The search looks among 13 crystals of four elements for one with an electronic permittivity of 5.73, within 0.20. Candidates are calculated one by one with PBEsol in VASP.

The table lists the minimum direct gap of each candidate from earlier calculations.

| candidate | minimum direct gap (eV) |
|---|---|
| ZnAlGaSe4 (I-4) | 1.884 |
| Al3In2B3N8 (Pm) | 1.878 |
| CaMoSnO6 (P312) | 2.198 |
| ZrHfN2F2 (P-4m2) | 3.633 |
| Ba3HfTi2O9 (P4/mmm) | 1.907 |
| BaSrZr2O6 (Imm2) | 3.578 |
| Al2GaBN4 (I-4) | 2.990 |
| MgZnFeH6 (F-43m) | 1.928 |
| Al2CuAgO4 (P-6m2) | 2.030 |
| NaAsCO (R3m) | 3.009 |
| LiCNO (R3m) | 4.808 |
| MgCdC2O6 (R-3) | 4.546 |
| HfTiSi2O8 (I-4m2) | 2.785 |

For crystals of four elements, earlier results link the minimum direct gap to the electronic permittivity: where the minimum direct gap is larger, the electronic permittivity is mostly lower. The choice of candidates follows this. A first calculation for LiCNO yields 2.58. The result falls short of the target. HfTiSi2O8, whose minimum direct gap is smaller at 2.785 eV, follows and gives 4.86. A linear estimate from the last two results gives a minimum direct gap of about 2.013 eV. Of the remaining candidates, Al2CuAgO4 (2.030 eV) is closest. It yields 5.83. This crystal meets the target of 5.73, so the search stops here.